**A search among crystals that contain arsenic for a given minimum direct gap**

One of 11 crystals that contain arsenic with a minimum direct gap of 0.703 eV, within a tolerance of 0.040 eV, is sought. The candidates are calculated in turn with WC, using FLEUR. The crystal structures had been relaxed beforehand with PBEsol. The following table gives the mean atomic mass of the candidates, which is available before any calculation is made.

```
candidate	mean atomic mass (u)
Al3AsP2 (I-4m2)	36.30
In3AsP2 (Cc)	80.22
B2SbAs (P-4m2)	54.58
GaAlAs2 (Pmn2_1)	61.64
AlInAsP (R3m)	61.92
CaMg2As2 (P-3m1)	47.71
BAs (zinc blende)	42.87
Al3AsP2 (Cc)	36.30
TaCu3As2I2 (Cmm2)	96.90
Au3AsS3 (R3c)	108.86
GaAl3As4 (Amm2)	56.29
```

The selection makes use of the observation, from earlier results for crystals that contain arsenic, that a higher mean atomic mass is mostly accompanied by a smaller minimum direct gap.

The first candidate is Al3AsP2 (Cc), for which a minimum direct gap of 1.570 eV is obtained.

Since the value exceeds the target, a candidate with a higher mean atomic mass is chosen, namely AlInAsP (61.92 u). The calculation yields 0.711 eV.

Since this value lies within the tolerance, the crystal is identified as the one that was sought, two runs having been made in all.